**Finding a crystal with a set mean nearest-neighbour distance among crystals that contain strontium**

Which of 17 crystals that contain strontium has a mean nearest-neighbour distance of 2.00 Å, within 0.04 Å? The mean nearest-neighbour distance is calculated with PBEsol in the unnamed plane-wave code, one candidate at a time.

Before starting, the mean atomic mass of each crystal is available, as follows.

| candidate | mean atomic mass (u) |
|---|---|
| BaSrZrSnO6 (P4_2/mmc) | 53 |
| SrGa2Ir3 (P6/mmm) | 134 |
| Sr2HfSiO6 (Fm-3m) | 48 |
| Sr2HfGeO6 (Fm-3m) | 52 |
| Sr2ZrGeO6 (Amm2) | 44 |
| SrCuSeF (P4/nmm) | 62 |
| SrCd2Ag (P4/mmm) | 105 |
| NaSr (CsCl type) | 55 |
| SrPdAs (P6_3/mmc) | 90 |
| SrSnO3 (I4/mcm) | 51 |
| SrCaCu2P2 (P-3m1) | 53 |
| BaSrHf2O6 (P4/mmm) | 68 |
| BaSr3Zr2Sn2O12 (I4mm) | 51 |
| Ba2SrRuS6 (R-3) | 66 |
| Ba3SrO8 (Immm) | 52 |
| SrHfAl2O6 (P4/mmm) | 42 |
| SrTaNO2 (C2/m) | 63 |

Within crystals that contain strontium, earlier results suggest that a higher mean atomic mass mostly means a larger mean nearest-neighbour distance. Candidates picked with that in mind. For BaSrZrSnO6, taken first, the calculated mean nearest-neighbour distance is 2.22 Å. That is above the target. Moved to a lower mean atomic mass with SrHfAl2O6, at 42 u. Result: 1.97 Å. This crystal meets the target of 2.00 Å. Search ended after two runs.